**Looking through crystals of two elements for a given band gap**

The question is which of 9 crystals of two elements has a band gap of 4.802 eV, within 0.300 eV. I calculated the band gap for one candidate at a time, with TASK in VASP 6.6.1. I took structures that had already been relaxed with r2SCAN. This table lists the known mean atomic mass of every candidate.

| candidate | mean atomic mass (u) |
|---|---|
| CaF2 (P-62m) | 26.0 |
| SiGe (wurtzite) | 50.4 |
| GaSb (rock salt) | 95.7 |
| GeO2 (Fd-3m) | 34.9 |
| RuO2 (rutile) | 44.4 |
| Ga2S3 (Cc) | 47.1 |
| Ag5Au4 (I4/mmm) | 147.5 |
| Li2O (antifluorite) | 10.0 |
| AlAs (zinc blende) | 51.0 |

Among crystals of two elements, a higher mean atomic mass mostly goes with a smaller band gap. That is what earlier results show. It guided my choice here. The search began with GaSb. That gives 0.000 eV. This falls short. GeO2 has a lower mean atomic mass, 34.9 u, so I tried it next. It gives 4.956 eV. That settles it, after two runs in total.